## Pressure required for a target Fermi velocity in ZrRu (CsCl type)

For ZrRu (CsCl type), the pressure that gives a Fermi velocity of 7.8 ×10⁵ m/s within 0.1 ×10⁵ m/s is determined with MS2, using GPAW. Calculations can be carried out at 0, 5, 10 and 20 GPa and at no other settings.

A value of 7.1 ×10⁵ m/s results from the initial run at 0 GPa. The first run was made at one end of the available settings, and its value was too low. Only settings on one side remain, so 5 GPa was run next. It gave 7.3 ×10⁵ m/s.

A linear estimate from the last two runs places the target at about 17.5 GPa. The run is made at 20 GPa, the nearest available setting, and gives 7.8 ×10⁵ m/s. The tolerance is met, and the search is concluded after three runs.